We look for the pressure at which ZnCdSeS (P3m1) has a volume per atom of 23.12 Å³, within 0.07 Å³. The runs use PET-OMAD-S in UPET. Only the following settings are available for calculation: 0, 1, 2 and 4 GPa.

The first run, at 0 GPa, gives 23.50 Å³.

The value so far is too high. Since pressure lowers the volume per atom, the next run uses 1 GPa. It gives 23.12 Å³.

The result lies within the tolerance, and the search stops here, after two runs.